Calculations with PET-OMat-S in UPET 0.3.1 search 8 crystals that contain germanium for a maximum zone-centre phonon frequency without LO shift of 209.25 cm⁻¹, within 20.00 cm⁻¹, one candidate at a time.

Previous calculations fix the volume per atom of every candidate. The table below gathers these results.

| candidate | volume per atom (Å³) |
|---|---|
| Ru4GePb (P-6) | 16.33 |
| La3AlGe (Pm-3m) | 37.53 |
| CoGe2TeO6 (Fm-3m) | 12.34 |
| GePbTeS (R3m) | 28.18 |
| Au2GeS3 (Imm2) | 22.63 |
| ZnBeGe2N4 (I-4) | 10.53 |
| ZrNiGe2 (Immm) | 16.99 |
| Si2Ge5Sn5 (Cm) | 28.08 |

Among crystals that contain germanium, a larger volume per atom mostly goes with a lower maximum zone-centre phonon frequency without LO shift, as earlier results show. The search uses this to pick candidates.

First in line is CoGe2TeO6, with a calculated maximum zone-centre phonon frequency without LO shift of 744.38 cm⁻¹.

Too high, so we pick a crystal with a larger volume per atom. The choice is La3AlGe, at 37.53 Å³, which gives 200.83 cm⁻¹.

This meets the target of 209.25 cm⁻¹, so this crystal is the one sought.